### Screening films that contain silicon by work function

The task is to pick from 17 films that contain silicon the one whose work function is 3.664 eV, to within 0.040 eV. Each candidate in turn is calculated with PBE, using VASP 6.6.1.

The table below shows the mean nearest-neighbour distance of each candidate, as found in earlier calculations.

```
candidate        crystal structure                     film  mean nearest-neighbour distance (Å)
ZrTiTa2Si4(100)                  –   7 Å, Zr at the surface                               2.6067
Co2PtIrSi4(001)                  –   9 Å, Pt at the surface                               2.3687
ZrHfSi2(010)                Pmc2_1                    5.3 Å                               2.5664
WMo2Si6(001)                  C222                   19.9 Å                               2.5346
TaReSi4(100)                  C2/m                   15.8 Å                               2.5476
CoNiSiGe(001)                 P2_1                    9.2 Å                               2.3374
TiNiSi4(11-20)                R-3m                    5.5 Å                               2.3486
Co3RuSi4(001)                    –   9 Å, Ru at the surface                               2.3217
Ir2SiGe(100)                  P2_1                    4.8 Å                               2.4661
CoNiSi2(100)                Pmn2_1                    7.9 Å                               2.2368
WSiN2(11-20)                  P3m1                    7.2 Å                               1.8382
YbZrSi2(010)                  Amm2                    6.1 Å                               2.6385
WSi2(001)                   I4/mmm                   11.7 Å                               2.5744
TiTaSi4(010)                  Amm2                    5.3 Å                               2.4957
TiTaSi2(100)                  Cmmm                    5.4 Å                               2.5979
Ni4Si2GeSn(001)                  –  12 Å, Sn at the surface                               2.3338
CoIrSi4(101)                P4/mmm                   12.8 Å                               2.3066
```

For films that contain silicon, earlier results show that a larger mean nearest-neighbour distance mostly goes with a smaller work function. This guides the choice. Starting with CoNiSi2(100), we obtain 4.624 eV. The value is too high. Next comes YbZrSi2(010), whose mean nearest-neighbour distance is larger, at 2.6385 Å. It gives 3.685 eV. YbZrSi2(010) gives 3.685 eV, close enough to 3.664 eV. The search ends after two runs.